Finding the biaxial strain in the (001) plane that gives ZnS (zinc blende) a chosen in-plane stress

I tried to determine the biaxial strain in the (001) plane at which ZnS (zinc blende) reaches an in-plane stress of -2.27 GPa, allowing a deviation of 0.20 GPa. All runs were done with Stillinger-Weber in LAMMPS 22 Jul 2025. Only -2, -1, +1 and +2 % could be used as settings in my runs.

The first calculation was at -1 %, and the result was -0.98 GPa. The value so far was too high. Since more stretching needs more tensile stress, I moved to -2 %, which gave -2.32 GPa. Since this lies within the tolerance, I took it as the final result and stopped. From an interpolation between the runs, -2.27 GPa itself would be reached at about -1.96 %.